The share of Sr replaced by Mg is sought at which SrO (rock salt) has a lattice parameter a of 5.10 Å, with a tolerance of 0.05 Å. Calculations with LDA in Quantum ESPRESSO decide the question. Calculations are available only at the following settings: 0, 25, 50, 75 and 100 %.

At 50 % the calculation yields 4.75 Å.

This is too low. A single run does not show the direction of change, so a second run is made at 0 %, giving 5.07 Å.

The deviation from 5.10 Å is within the tolerance. The search is complete after two runs.